# A search among crystals of three elements for a given effective hole mass

We searched among 9 crystals of three elements for one with an effective hole mass of 1.67 mₑ, within 0.05 mₑ, calculating the effective hole mass with r2SCAN in Quantum ESPRESSO 7.5 for one candidate at a time. The structures entering the calculations were taken from an earlier relaxation with PBEsol.

Earlier calculations provide the minimum direct gap for each candidate, and these values are collected in the following table.

```
candidate,structure,minimum direct gap (eV)
Sr3NCl3,Pm-3m,1.5
B4PN3,P-43m,1.9
BaNaP,P-62m,1.2
NaLiH2,P4/mmm,4.6
TiSiC2,P6_3mc,1.3
ZnSiO3,Pnma,4.5
NaAg3I4,P-43m,2.2
YAlO3,cubic perovskite,4.1
ZnCO3,R-3c,5.4
```

Earlier results for crystals of three elements show that those with a larger minimum direct gap mostly also have a larger effective hole mass, and this trend guided the choice among the candidates.

For the first candidate, NaLiH2, we obtain an effective hole mass of 0.74 mₑ. This is below the target, so we turned to a crystal with a larger minimum direct gap, namely ZnCO3 (5.4 eV), which gives 1.68 mₑ. This candidate is accordingly the crystal in question, which brought the search to an end.